Minimum optical phonon frequency of LiCoO2 (R-3m) as a function of strain along [0001] under uniaxial stress

Calculations with PBEsol in VASP 6.6.1 are used to find the strain along [0001] under uniaxial stress that gives LiCoO2 (R-3m) a minimum optical phonon frequency of 233.42 cm⁻¹, with a tolerance of 2.00 cm⁻¹. Runs are available at 0, +1.5, +3 and +4.5 % and at no intermediate or further settings.

The first calculation is done at 0 % and gives 247.11 cm⁻¹.
With the first run at the edge of the range giving too high a value, the search could only move in one direction. +3 % was therefore used next and gave 218.16 cm⁻¹.
A linear estimate based on the last two runs gives +1.4 %. This is rounded to the nearest available setting, +1.5 %, which gives 232.69 cm⁻¹.
Since this is close enough to 233.42 cm⁻¹, the search is complete.